So here's the problem: of 12 crystals that contain barium, which one has a density of states near the Fermi level of 0.444 states/eV per atom, to within 0.030 states/eV per atom? We'll compute the density of states near the Fermi level one candidate at a time, with LDA in GPAW. We took the structures as relaxed with PBEsol and then ran the calculations on them. For each candidate the mean atomic mass is already available, as listed below.

| candidate | structure | mean atomic mass (u) |
|---|---|---|
| BaMgBiCl | P4/nmm | 101.5 |
| BaNaSi4 | P2/m | 45.4 |
| BaCo2As2 | I4/mmm | 81.0 |
| BaMn2Sb2 | I4/mmm | 98.1 |
| BaAl2SnO6 | P4/mmm | 40.6 |
| Ba2TiTaO6 | P4/mmm | 59.9 |
| BaMn2As2 | I4/mmm | 79.4 |
| BaHg | CsCl type | 169.0 |
| BaPd2As2 | P4/mmm | 100.0 |
| BaCdSn2 | Amm2 | 121.8 |
| BaHfZn2 | P4/mmm | 111.6 |
| Ba2VMnO6 | Pmm2 | 47.7 |

We can lean on what is known for crystals that contain barium. There, those with a higher mean atomic mass have mostly shown a higher density of states near the Fermi level, and this guides the choice.

The first candidate is BaAl2SnO6, which gives 0.207 states/eV per atom.

The value is below the target, so we move to BaMn2As2, with its higher mean atomic mass of 79.4 u. It gives 0.442 states/eV per atom.

That is within the tolerance, so this crystal is the one we were looking for, found after two runs.